Which of 10 crystals of space group P6_3/mcm has a volume per atom of 21.7 Å³, within 0.5 Å³? The volume per atom is computed one candidate at a time with PET-MAD-S 1.6 in UPET. The table gives the mean atomic mass, known beforehand for all candidates.

| candidate | mean atomic mass (u) |
|---|---|
| Mg5Hg3 | 90.41 |
| Zr5CdPb3 | 132.24 |
| Li2CO3 | 12.31 |
| Zr5Sb4 | 104.80 |
| La5Sn3 | 131.33 |
| K2CO3 | 23.03 |
| Hf5Ga3 | 137.70 |
| Zr5Si3 | 67.55 |
| Zr5CuPb3 | 126.81 |
| Na2CO3 | 17.66 |

Among crystals of space group P6_3/mcm, those with a higher mean atomic mass have mostly had a larger volume per atom in earlier results. That guides which candidate to try. La5Sn3 goes first and gives a volume per atom of 34.4 Å³. Since the value is too high, the next candidate is K2CO3, whose mean atomic mass is lower (23.03 u). Result: 14.9 Å³. Linear estimate: the target sits at a mean atomic mass near 60.80 u. Of the remaining candidates, Zr5Si3 (67.55 u) is closest, giving 19.4 Å³. Joining the last two results by a straight line, the target falls at a mean atomic mass of about 90.30 u. Next is Mg5Hg3, at 90.41 u: 21.4 Å³. So this one matches 21.7 Å³, and the search ends here.